Using PBEsol in VASP 6.6.1, we searched for the pressure giving a density of 7.14 g/cm³ for Ba2NbBiO6 (P4/mmm), to within 0.02 g/cm³. Runs were possible only at 0, 2, 4 and 6 GPa.

The first run, at 6 GPa, gave 7.45 g/cm³. The result so far was too high. It is known that pressure raises the density, so 4 GPa was chosen next and gave 7.34 g/cm³. From a straight line through the last two points, the target lay at about 0.4 GPa. The run at 0 GPa, the nearest setting, gave 7.13 g/cm³. This was within the tolerance, and the search ended after three runs.